**Finding the strain along [100] under uniaxial stress that gives SiO2 (C222_1) a chosen volume per atom**

At which strain along [100] under uniaxial stress does the volume per atom of SiO2 (C222_1) reach 16.062 Å³, within 0.020 Å³? Calculations with PBE in VASP answer this. The choice is limited to -0.75, 0, +0.75 and +1.5 %, since runs are possible only there.

The first result, at 0 %, is 15.724 Å³. So far the result is too low, and stretching a crystal usually gives it more volume. The search therefore continues with +1.5 %, giving 16.054 Å³. That is close enough to 16.062 Å³. The search needed two runs in all.